## Selection among crystals that contain magnesium by elastic constant C11

Among 10 crystals that contain magnesium, we seek one with an elastic constant C11 of 155.26 GPa within 7.00 GPa. The elastic constant C11 is calculated for one candidate at a time with PBEsol in VASP 6.6.1.

For each candidate, the formation energy has been determined in earlier calculations. These values are collected below.

```
candidate,formation energy (eV/atom)
Mg2AlAgS4 (I-42m),-1.0954
Mg2SnS3 (P-3m1),-1.0921
NaMgF3 (cubic perovskite),-3.2185
MgGeN2 (I-42d),-0.6974
MgCd3TeSe3 (P3m1),-0.6267
MgZnS2 (R3m),-1.0953
Mg2TeSe (R-3m),-1.0158
CaMgGe (half-Heusler),-0.5125
MgScGaO4 (R3m),-2.7909
MgZnHgO3 (P3m1),-1.4308
```

For crystals that contain magnesium, prior data suggest that the formation energy and the elastic constant C11 move in opposite directions: a higher formation energy mostly coincides with a lower elastic constant C11. This relation is used to guide the search.

The first candidate is MgScGaO4, with a calculated elastic constant C11 of 265.83 GPa.

This result is too high, so a crystal with a higher formation energy is chosen next: Mg2AlAgS4, with a formation energy of -1.0954 eV/atom. It gives 81.90 GPa.

The value lies below the target. The next candidate, MgZnHgO3, has a lower formation energy of -1.4308 eV/atom and gives 149.59 GPa.

Accordingly, this is the crystal in question, and the search ends here.